For Zn (hcp), I searched for the biaxial strain in the (11-20) plane that gives a mean nearest-neighbour distance of 2.5604 Å within 0.0020 Å, using r2SCAN in the unnamed code. Only 0, +1.5, +3 and +4.5 % can be run, and nothing in between.

First run, at +3 %: 2.5745 Å.

That is too high, and one run does not show which direction helps, so I ran +4.5 % as well: 2.5596 Å. This meets the target within the tolerance. Total: two runs.